# The biaxial strain in the (010) plane needed for a chosen mean nearest-neighbour distance in Pt3IrSi2Ge2 (Pm)

Target: a mean nearest-neighbour distance of 2.455 Å for Pt3IrSi2Ge2 (Pm), with a tolerance of 0.001 Å. We vary the biaxial strain in the (010) plane and calculate each case with PET-MAD-S 1.6 in UPET 0.3.1. Any run has to use one of -1.5, 0, +1.5 and +3 %. Settings in between are not available.

Starting from 0 %, we obtain 2.447 Å. The value so far is too low. Since stretching a crystal usually moves its atoms apart, the next setting to try is +1.5 %, and it gives 2.452 Å. From the last two runs, a straight line gives about +2.4 %. Closest available is +3 %, which gives 2.455 Å. That is inside the tolerance. No further runs are needed.

All the runs so far appear below, from first to last.

| strain (%) | mean nearest-neighbour distance (Å) |
|---|---|
| 0 | 2.447 |
| 1.5 | 2.452 |
| 3 | 2.455 |